At which share of O replaced by N does Si3GeO8 (C2/m) reach a lattice parameter a of 8.487 Å, within 0.003 Å? This is determined by calculations with PBEsol in VASP. Runs exist for 0, 4.17, 6.25 and 12.5 % only. Other settings are not covered.

At 12.5 %, the first calculation yields 8.545 Å. 6.25 % is run second. The first run used an extreme setting and gave too high a value, which leaves only settings on one side. The value for 6.25 % is 8.512 Å. The last two runs, joined by a straight line, give an estimate of 1.5 %. At 0 %, the nearest setting available, the result is 8.487 Å. That lies within the tolerance, so no further runs are made.